The question here is what biaxial strain in the (111) plane brings the band gap of ZnS (zinc blende) to 2.42 eV, to within 0.01 eV. Calculations with rSCAN in GPAW answer it. The geometries used here were relaxed with PBE first. The settings we could run are -2, -1, 0, +1 and +2 %. Nothing in between was computed.

Run 1 at +2 % comes out at 2.30 eV. The value from the first run is too low, and that run used the end setting of the range. So the only settings worth trying are on the opposite side. With 0 % the result is 2.54 eV. A linear estimate gives about +1.0 %. The closest available setting is +1 %, with 2.42 eV. Good enough. The search ends here, after three runs in total.